## Matching a target band gap within crystals that contain calcium

Question: which of 12 crystals that contain calcium reaches a band gap of 1.60 eV, within 0.09 eV? I answer it one calculation at a time, with LDA in Quantum ESPRESSO 7.5. The geometries come from an earlier PBEsol relaxation.

I already have the mean atomic mass for each candidate. It is listed here:

```
candidate,structure,mean atomic mass (u)
SrCaTiNbO6,Pmmm,36.45
CaZn2Cd3S6,P3m1,58.37
Na2CaV4O12,P4/nbm,25.36
Ca3SeS2,P-6m2,43.89
Sr2CaMoO6,I4/m,40.73
CaSi,Cmcm,34.08
CaS,rock salt,36.07
Ca3NiReSe7,I4mm,76.49
Ca3Au,Pnma,79.30
CaAlInO4,R3m,35.13
Ca3AsCl3,Pm-3m,43.07
Ca2MgHgPd,Imm2,82.29
```

For crystals that contain calcium, I know from earlier results that the band gap is mostly smaller when the mean atomic mass is higher. I pick candidates accordingly.

1. Starting with Ca3Au: 0.00 eV.
2. Too low a result was obtained, and the next candidate, Ca3AsCl3, was picked for its lower mean atomic mass of 43.07 u. Its result is 1.56 eV.

This crystal fits, which ends the search.